A crystal with an effective electron mass of 0.289 mₑ, within 0.010 mₑ, is sought among 8 crystals of space group R3m. One candidate at a time is calculated with WC in Quantum ESPRESSO. The crystal structures had been relaxed beforehand with a different method, PBEsol. We list the minimum direct gap of the candidates in the table below. The values are taken from earlier calculations.

| candidate | minimum direct gap (eV) |
|---|---|
| InAlSb2 | 0.34 |
| MgScGaO4 | 3.26 |
| ScInO3 | 2.20 |
| MgZnSe2 | 1.53 |
| AlInAs2 | 0.44 |
| Si4SnC5 | 2.40 |
| ScGaO3 | 2.05 |
| LuScO3 | 3.57 |

Among crystals of space group R3m, a larger minimum direct gap mostly goes with a larger effective electron mass. This is known from earlier results. We use it to choose the next candidate.

For ScGaO3, the first candidate, the effective electron mass is 0.277 mₑ. The result is below the target. A larger minimum direct gap is chosen next: ScInO3, with 2.20 eV, which gives 0.290 mₑ. This value is within the tolerance. The search ends with this crystal, after two runs.